**A crystal with the wanted density among crystals of space group I-4m2 that contain hydrogen**

I looked for a density of 12.96 g/cm³, within 0.30 g/cm³, among 10 crystals of space group I-4m2 that contain hydrogen. Each candidate was calculated in turn, using PBE in VASP. The table lists the mean atomic mass of each candidate. These values were known beforehand.

| candidate | mean atomic mass (u) |
|---|---|
| TaH | 91.0 |
| Ga8H | 62.1 |
| In8H | 102.2 |
| Nb8H | 82.7 |
| Hf8H | 158.8 |
| Sn2H3Br | 53.4 |
| Mg8H | 21.7 |
| Ta2H5 | 52.4 |
| AlGeSbH2 | 44.7 |
| TaH4 | 37.0 |

Earlier results help here. For crystals of space group I-4m2 that contain hydrogen, those with a higher mean atomic mass mostly show a higher density. So the mean atomic mass guides the search.

First up was Mg8H. The result was 1.73 g/cm³.

The result was below the target. So I went to a higher mean atomic mass and chose Hf8H (158.8 u). That gave 12.88 g/cm³.

This one fits, so I stopped here.